Finding the strain along [001] under uniaxial stress that gives Si5C (I-4m2) a target volume per atom

The question here is at which strain along [001] under uniaxial stress the volume per atom of Si5C (I-4m2) reaches 16.442 Å³, within 0.010 Å³, and we answer it with PET-MAD-S 1.6 calculations in UPET. Because runs can only be done at -2, -1, 0, +1 and +2 %, the question has to be settled at one of these settings.

At -2 %, the first calculation yields 16.277 Å³. Our current value is too low. Physics points the way here: stretching a crystal usually gives it more volume. Following that, we moved to 0 % and obtained 16.381 Å³.

Fitting a straight line through the two most recent results gives about +1.2 %, and the nearest setting, +1 %, yields 16.437 Å³. That is close enough to the target of 16.442 Å³, and no further runs are needed.